## LiGa2Ir (Heusler): matching a target density by adjusting the biaxial strain in the (001) plane

For LiGa2Ir (Heusler), we look for the biaxial strain in the (001) plane at which the density comes to 10.249 g/cm³ within 0.010 g/cm³. All runs use PBEsol and are done in GPAW. Runs can be done at -3, -1.5, 0, +1.5 and +3 %, but not at any setting in between or beyond.

Our starting point is +1.5 %, which gives 10.186 g/cm³.

The value we have is too low, and we know that stretching a crystal usually lowers its density. That points us to 0 %. This run gives 10.242 g/cm³.

That is close enough to the target of 10.249 g/cm³, so the search ends after two runs.